Runs with PET-OMat-S in UPET 0.3.1 are made on 14 crystals of space group Cmmm that contain oxygen, one candidate at a time, to find one with a shear modulus of 85.9 GPa to within 1.0 GPa. The mean nearest-neighbour distance of each candidate is known from earlier calculations:

| candidate | mean nearest-neighbour distance (Å) |
|---|---|
| HfSnO4 | 2.0923 |
| TaMoO4 | 2.0200 |
| Ta2VO6 | 1.9811 |
| TaRuO4 | 2.0133 |
| HfGeO4 | 1.9584 |
| NbBiO4 | 2.0688 |
| MnSnO4 | 1.9571 |
| HfSiO4 | 1.8606 |
| Ta2NiO6 | 1.9643 |
| CrW2O9 | 1.9058 |
| TiSnO4 | 2.0025 |
| Nb3MoO8 | 2.0512 |
| SiTeO4 | 1.8792 |
| TiTa2NbO8 | 2.0268 |

Earlier results for crystals of space group Cmmm that contain oxygen show that those with a larger mean nearest-neighbour distance mostly have a lower shear modulus, which guides the choice here. First up is MnSnO4, which gives 75.8 GPa. Below target, hence a candidate with a smaller mean nearest-neighbour distance: CrW2O9, with 1.9058 Å, giving 86.0 GPa. This is the crystal we were looking for, so the search stops here.